Which of 10 crystals of 5 elements has a longitudinal speed of sound of 7.12 km/s, within 0.05 km/s? To answer this, the longitudinal speed of sound is calculated with PBEsol in the unnamed plane-wave code for one candidate after another.

Each candidate's mean atomic mass is already available and is shown in the table below.

| candidate | mean atomic mass (u) |
|---|---|
| AlIn3SbAsP2 (Pmm2) | 78.76 |
| ZnCu2PbSe2S2 (Fmm2) | 77.72 |
| La2HSeSF (P3m1) | 68.14 |
| AlGa3Cd4As4S4 (R3m) | 69.61 |
| Al2GaCd3Sb3Te3 (Cm) | 100.75 |
| Ga2CuAgTe2S2 (C2) | 78.77 |
| KLi3Tl2I3Br3 (Cm) | 90.76 |
| Sr2Al3Ge3PbH3 (R3) | 57.02 |
| ZnAg2SnSe3S (Cm) | 83.60 |
| TiZn3NiSiO8 (R3m) | 32.77 |

Earlier results for crystals of 5 elements show that those with a higher mean atomic mass mostly have a lower longitudinal speed of sound. This guides the choice of candidates.

First, La2HSeSF is calculated, giving 5.08 km/s.

Since the value is too low, the next choice is TiZn3NiSiO8, with a lower mean atomic mass of 32.77 u. The result is 7.15 km/s.

That value is close enough to 7.12 km/s, so this crystal is the one sought, found after two runs.